The question for Mg3BN3 (P4/mmm) is at which thickness of a film with (110) faces its band gap reaches 0.49 eV, within 0.02 eV. We are answering it with PBEsol calculations in VASP. We can carry out the calculations at 4.4, 6.5, 8.7 and 10.9 Å, and at no other settings.

At 4.4 Å, the starting point, the result is 0.94 eV. A value that is too high from the very end of the range narrows things down to one side. Our next run therefore used 6.5 Å, and it returned 0.55 eV. The last step helped but did not reach the target, so we continued to 10.9 Å. The result is 0.39 eV. With the target somewhere between the runs at 6.5 Å and 10.9 Å, we picked 8.7 Å, which lies between them. It comes out at 0.50 eV. We are now within the tolerance of the target, so no further runs are needed. In total the search took four runs.